In this example, the question is which of 10 crystals that contain germanium has an effective hole mass of 1.397 mₑ, within 0.070 mₑ. We calculate the effective hole mass for one candidate at a time, using PBE in the unnamed code. Since the band gap of each candidate was calculated earlier, we can list it right away:

| candidate | band gap (eV) |
|---|---|
| Ge3PbTeSe3 (Cm) | 0.347 |
| Hf3Ge3N8 (Cc) | 2.257 |
| Mg2ZnGeO4 (R3m) | 1.696 |
| ZrHf2GeO8 (R3m) | 2.103 |
| ZrHfTiGeO8 (I-4) | 3.188 |
| SiGeO4 (Cmmm) | 2.716 |
| SiGeO4 (C222_1) | 4.220 |
| Si7GeC8 (R3m) | 1.392 |
| Ti2Ge3SnO9 (P4/mmm) | 1.402 |
| SiGe3O8 (P2/m) | 1.873 |

Earlier results for crystals that contain germanium show that those with a larger band gap mostly have a larger effective hole mass. We can use this to guide the choice.

1. As a first try, Mg2ZnGeO4 gives 2.417 mₑ.
2. The value lies above the target. A crystal with a smaller band gap is therefore next: Ge3PbTeSe3, whose band gap is 0.347 eV. It gives 0.307 mₑ.
3. Using a straight line through the two latest results, the estimate is a band gap of about 1.044 eV. Of the candidates left, Si7GeC8 (1.392 eV) is closest, and its result is 0.615 mₑ.
4. Because the result is too low, we choose Ti2Ge3SnO9, whose band gap of 1.402 eV is larger. Its result is 1.365 mₑ.

Here we have found the crystal we wanted, after four runs.